At which pressure does the Fermi velocity of TiSnN2 (R-3m) come to 2.854 ×10⁵ m/s, within 0.006 ×10⁵ m/s? We find out with PBE in FLEUR MaX-R8.1. Before these calculations we relax all structures with PBEsol. Only a fixed set of settings is available: 0, 5, 10 and 15 GPa.

Run one uses 10 GPa and yields 2.733 ×10⁵ m/s. We fall short of the target. A second run at 15 GPa shows the direction. It gives 2.724 ×10⁵ m/s. This moves away from the target. So the next run uses 0 GPa, in the opposite direction. It yields 2.852 ×10⁵ m/s. This is close enough. We end the search here.

Each run from the steps above has one row in the table. The rows follow the order of the runs.

```
pressure (GPa)  mean Fermi velocity (×10⁵ m/s)
10                                       2.733
15                                       2.724
0                                        2.852
```